This protocol describes a search through 9 crystals that contain niobium for a maximum atomic spin moment of 1.3 μB, within 0.1 μB. The candidates are calculated one by one with Quantum ESPRESSO 7.5 at the LDA level. We begin from values obtained in earlier calculations. The density of states near the Fermi level of each candidate is shown below.

```
candidate,structure,DOS within 0.2 eV of the Fermi level (states/eV per atom)
NbVC2,P-6m2,0.93
HfTiNbO6,P3m1,0.48
TiNbO4,I-4m2,0.68
Nb4CrN5,R-3m,0.47
NbCrN2,R-3m,0.50
TiNbO4,P-4m2,0.79
Hf2NbCr2N5,R3m,0.44
NbVO4,I-4m2,0.62
NbAlCo6,P4/mmm,1.23
```

Among crystals that contain niobium, a higher density of states near the Fermi level mostly goes with a smaller maximum atomic spin moment, as earlier results show. We use this to choose which candidate to calculate. We start with NbVC2 and obtain a maximum atomic spin moment of 0.0 μB. Too low. The next candidate should have a lower density of states near the Fermi level, so we take Hf2NbCr2N5, whose density of states near the Fermi level is 0.44 states/eV per atom. Result: 1.7 μB. The last two results, on a straight line, point to a density of states near the Fermi level of roughly 0.56 states/eV per atom. Among those left, NbVO4 is closest (0.62 states/eV per atom). Result: 1.3 μB. That meets the target of 1.3 μB, so the search stops with this crystal.